For MnIr3 (P6_3/mmc), we searched for the biaxial strain in the (001) plane that brings the volume per atom to 14.17 Å³, allowing a deviation of 0.04 Å³, using PET-OMat-S as implemented in UPET. Runs are available at -2, -1, 0, +1 and +2 % and at no other settings.

The first run, at 0 %, gives 13.79 Å³. The value so far is too low. Since stretching a crystal usually gives it more volume, the next run moved to +1 %, which gave 13.98 Å³.

Following a straight line through the two most recent runs, we expect the target around +2.0 %. At +2 %, the nearest available setting, we obtain 14.17 Å³. That result lies within the tolerance, and no further runs were needed. The search took three runs in total.

We list the complete sequence of runs below, from first to last.

| strain (%) | volume per atom (Å³) |
|---|---|
| 0 | 13.79 |
| 1 | 13.98 |
| 2 | 14.17 |